Here 14 crystals of three elements are searched for a shear modulus of 68.6 GPa, within 5.0 GPa. PET-OMAD-S runs in UPET take them one after another.

The volume per atom of every candidate is known from earlier calculations and listed below.

```
candidate              volume per atom (Å³)
Cd4TeSe3 (Cm)                        29.605
Zn2SeS (P4/mmm)                      17.086
In3Ru2Pb (Fmmm)                      21.381
ZrNiSn (half-Heusler)                18.619
Hf3NbN4 (C2/m)                       11.178
CdSO4 (Cmcm)                         13.242
Ge3SnSe4 (Cm)                        23.147
YNbSi4 (Amm2)                        16.782
CdSnP2 (R3m)                         25.250
ZnSnAs2 (I-42d)                      25.062
In5Sb3As2 (R3m)                      32.015
MgPb3Se4 (Pm-3m)                     26.810
Hf3BC2 (I4/mmm)                      12.728
GaAl3As4 (Pm)                        22.864
```

In earlier results on crystals of three elements, volumes per atom and shear moduli mostly move in opposite directions: a larger volume per atom, a lower shear modulus. That guides the choice.

To begin, GaAl3As4 was calculated. It gives 35.4 GPa.

Too low. A crystal with a smaller volume per atom comes next: ZrNiSn, at 18.619 Å³. It gives 69.5 GPa.

With this result, the crystal sought is identified.